At which biaxial strain in the (001) plane does PdPtSiGe (P2_1/m) have a volume per atom of 16.144 Å³, to within 0.010 Å³? We address this with PBE calculations in VASP 6.6.1. Runs were possible only at the settings -1, -0.5, 0, +0.5 and +1 %.

A first calculation at -1 % returns 15.878 Å³.

The value obtained so far is too low. Since stretching a crystal usually gives it more volume, the search moves to 0 %. This run gives 16.009 Å³.

A linear estimate from the last two points puts the target near +1.03 %. We run at +1 %, the closest setting available. The result is 16.149 Å³.

This value meets the target of 16.144 Å³ within the tolerance. The search is complete.

The table below lists all runs described above, in the order in which they were made.

```
strain (%),volume per atom (Å³)
-1,15.878
0,16.009
1,16.149
```